To find the biaxial strain in the (11-20) plane that brings the volume per atom of W4MoAs4C (P3m1) to 14.66 Å³ (within 0.02 Å³), I ran a series of r2SCAN calculations with GPAW 26.7.0. You can't pick an arbitrary value here. Runs are possible only at -2.25, -1.5, -0.75 and 0 %.

A first calculation at 0 % comes out at 14.92 Å³.

At this point the result is too high. The physics helps here: stretching a crystal usually gives it more volume. So −1.5 % is the sensible next step, and it returns 14.67 Å³.

The result is within the tolerance around the target, which ends the search after two runs.